### The in-plane stress of MgO (wurtzite) as a function of biaxial strain in the (11-20) plane

At which biaxial strain in the (11-20) plane does the in-plane stress of MgO (wurtzite) come to 2.754 GPa, within 0.500 GPa? I answered this with MACE-MPA-0 calculations in MACE 0.3.16. The settings are limited to -3, -1.5, +1.5 and +3 %, so any run has to use one of them.

At -1.5 %, the first run gave -2.385 GPa.

The current value is too low. More stretching needs more tensile stress, so I chose +3 % as the next setting. It gave 5.426 GPa.

The last two runs put the target at about +1.5 % on a straight line. At +1.5 %, the nearest available setting, I got 2.702 GPa.

Since this lies within the tolerance, no further runs were needed. The search took three runs in total.